One by one, 8 films that contain caesium can be calculated with PBEsol in the unnamed plane-wave code. The question is which of them has a density of states near the Fermi level of 1.343 states/eV per atom, within 0.040 states/eV per atom.

Each candidate's mean nearest-neighbour distance has been calculated before. The values are as follows.

```
candidate        crystal structure                     film  mean nearest-neighbour distance (Å)
CsRbSbCl6(111)                   –  12 Å, Cs at the surface                               2.7435
CsKNF(100)                       –    7 Å, K at the surface                               2.2971
CsCuBrCl2(100)                Cmcm                    7.2 Å                               2.6246
CsKRhF6(10-10)                   –  10 Å, Cs at the surface                               2.1225
Cs2NF(100)                    Imm2                    5.6 Å                               2.4746
CsCd4As3(11-20)               R-3m                    6.7 Å                               2.7752
CsAgF3(100)                 I4/mcm                    9.5 Å                               2.2354
CsSeO4(001)               I4_1/amd                    7.3 Å                               1.8869
```

Earlier results for films that contain caesium show that those with a larger mean nearest-neighbour distance mostly have a lower density of states near the Fermi level. This guides the choice of the next candidate.

First up is CsKNF(100), which gives 0.843 states/eV per atom.

The value is below the target, so the next choice is CsSeO4(001), with a smaller mean nearest-neighbour distance of 1.8869 Å, and it gives 1.348 states/eV per atom.

The value lies within the tolerance, which makes this crystal the answer to the search.